The pressure that gives Ba2HfO4 (I4/mmm) a chosen electronic permittivity

At which pressure does the electronic permittivity of Ba2HfO4 (I4/mmm) reach 4.40? A deviation of 0.01 is allowed. The runs use PBE in Quantum ESPRESSO 7.5. The settings at which a calculation may be performed are restricted to 0, 4, 8 and 12 GPa.

The first result is 4.32. It comes from the run at 0 GPa. An end setting was tried first, and the value was too low. The remaining settings all lie on one side of it. Next comes 4 GPa, which gives 4.35.

A linear estimate puts the target near 10.7 GPa. The nearest setting available is 12 GPa. There the result is 4.40. This result is within the tolerance. In total the search used three runs.